Among 10 crystals of space group R-3m, the search is for a crystal with an elastic constant C44 of 136 GPa, allowing 6 GPa. Each candidate's elastic constant C44 is computed in turn with GFN1-xTB in tblite.

Earlier calculations provide the mean nearest-neighbour distance of each candidate, as listed below.

| candidate | mean nearest-neighbour distance (Å) |
|---|---|
| ZnPb3Se4 | 2.9043 |
| Ti4VC5 | 2.1054 |
| GeC | 1.7960 |
| HfSi5N8 | 1.8587 |
| Si5GeN8 | 1.8522 |
| CuAg3Br2Cl2 | 2.7607 |
| ZnPb6Se7 | 2.9236 |
| AlP | 2.3956 |
| BP | 1.8541 |
| SiC4 | 1.6203 |

Among crystals of space group R-3m, previous calculations indicate that a larger mean nearest-neighbour distance usually goes with a lower elastic constant C44. This trend informs which candidate to examine next.

1. The search starts with HfSi5N8, which gives 143 GPa.
2. With the value above the target, Ti4VC5 is chosen for its larger mean nearest-neighbour distance of 2.1054 Å. Its result is 134 GPa.

This crystal fulfils the requirement, and no further candidates need to be examined.